The question is at which strain along [0001] under uniaxial stress the minimum direct gap of SrBi2O6 (P-31m) reaches 1.919 eV, to within 0.007 eV. Calculations with GPAW 26.7.0 at the SCAN level are used to answer it. All structures had been relaxed beforehand at the PBEsol level. Calculations are, however, available only at -3, -1.5, 0, +1.5 and +3 %, so the answer must be drawn from these settings alone.

We begin at 0 %, which gives 1.957 eV.

The value exceeds the target. Since one run alone does not reveal the direction of change, a further calculation is performed at +3 %, yielding 2.022 eV.

Taking the last two results to lie on a straight line gives an estimate of about −1.8 %, and the run is made at the nearest available setting, −1.5 %. It gives 1.917 eV.

As this is within the tolerance of the target, the search is complete, having required three runs in all.

The calculations just described are summarised, run by run and in the order performed, in the following table.

| strain (%) | minimum direct gap (eV) |
|---|---|
| 0 | 1.957 |
| 3 | 2.022 |
| −1.5 | 1.917 |